For Sn (I4/mmm), find the biaxial strain in the (110) plane that gives an in-plane stress of -0.937 GPa, to within 0.100 GPa. You compute each setting with LDA in VASP. You can run the calculation only at -2.4, -1.2, +1.2 and +2.4 %.

You start at -2.4 % and obtain -1.248 GPa.

The current value is too low. From physics we know that more stretching needs more tensile stress, so -1.2 % is the sensible next choice. It yields -0.977 GPa.

The value is within the tolerance, and the search ends after two runs.